## Looking through silver-doped crystals for a set value of substitution energy

The question is which of 9 silver-doped crystals has a substitution energy of 0.6 eV, to within 0.1 eV. The substitution energy is calculated for one candidate at a time with MACE-MPA-0 in MACE. From earlier work, the distance to the site's neighbours of each candidate is as follows.

<table>
<tr><th>candidate</th><th>crystal structure</th><th>defect</th><th>mean distance to neighbours (Å)</th></tr>
<tr><td>NiB</td><td>Cmcm</td><td>Ag-doped, cell of 24 atoms</td><td>2.289</td></tr>
<tr><td>FeNi6Pt</td><td>Fm-3m</td><td>Ag-doped, cell of 32 atoms</td><td>2.576</td></tr>
<tr><td>In2Au</td><td>antifluorite</td><td>Ag-doped, cell of 24 atoms</td><td>2.899</td></tr>
<tr><td>YZnGaO4</td><td>R3m</td><td>Ag-doped, cell of 28 atoms</td><td>2.272</td></tr>
<tr><td>MgZn3Cd2O6</td><td>P3m1</td><td>Ag-doped, cell of 36 atoms</td><td>2.282</td></tr>
<tr><td>MgGeP2</td><td>I-42d</td><td>Ag-doped, cell of 40 atoms</td><td>2.512</td></tr>
<tr><td>MgScGaO4</td><td>R3m</td><td>Ag-doped, cell of 28 atoms</td><td>2.224</td></tr>
<tr><td>KMgAs</td><td>P6_3mc</td><td>Ag-doped, cell of 24 atoms</td><td>2.601</td></tr>
<tr><td>In</td><td>bcc</td><td>Ag-doped, cell of 32 atoms</td><td>3.115</td></tr>
</table>

Previous results suggest that, for silver-doped crystals, the substitution energy is mostly lower where the distance to the site's neighbours is larger. Candidates are picked with this in mind.

Starting with Ag-doped KMgAs: 1.2 eV. Too high. Moving to a larger distance to the site's neighbours, we try Ag-doped In2Au (2.899 Å), which gives 0.6 eV. This is the crystal we were looking for, so the search stops here.